At which strain along [010] under uniaxial stress does the mean nearest-neighbour distance of Zr3Hf5N8 (Cm) reach 2.228 Å, within 0.001 Å? PET-OMAD-S calculations in UPET are used to find out. Calculations are available only at -3, -2, -1 and 0 %.

At 0 %, the first calculation yields 2.239 Å. Because stretching a crystal usually moves its atoms apart, a value that is too high points to -2 % as the next setting. That run gives 2.232 Å.

A straight line through the last two results puts the target near -3.1 %. We run the nearest available setting, -3 %, and get 2.228 Å. The tolerance is met, and the search concludes.

The table gives every run in the order of execution.

| strain (%) | mean nearest-neighbour distance (Å) |
|---|---|
| 0 | 2.239 |
| -2 | 2.232 |
| -3 | 2.228 |